# Pressure needed for a chosen band gap in ScInSi2O7 (C2)

Which pressure brings the band gap of ScInSi2O7 (C2) to 3.90 eV? We accept results within 0.02 eV. Each run is done with GPAW 26.7.0 at the PBEsol level. The list of possible settings is fixed: 0, 3, 6 and 12 GPa. Runs at other settings are not possible.

The search begins at 0 GPa, with a result of 3.61 eV. Run one sat at the edge of the available settings. The value it gave was too low. So the search can only move one way from here. Next up is 6 GPa, which gives 3.79 eV. A straight line through the last two points hits the target near 9.7 GPa. Running at 12 GPa, the closest setting, gives 3.91 eV. The result falls within the tolerance. The search is done, with three runs in total.